## Finding the shear strain between [001] and [110] that gives Ga3B2N5 (I-4m2) a chosen band gap

We look for the shear strain between [001] and [110] that gives Ga3B2N5 (I-4m2) a band gap of 2.908 eV, to within 0.005 eV. Each run is a PBEsol calculation in ABINIT. For this search, the available settings are 0, +1.5, +3 and +4.5 %. Values in between cannot be calculated.

First try: 0 %. This gives 2.948 eV.

Because the first run sat at the end of the range and came out too high, only one side can be searched. +1.5 % is tried next. It yields 2.942 eV.

Still short of the target. Going further, to +3 %, gives 2.908 eV.

That is close enough to 2.908 eV. The search stops after three runs.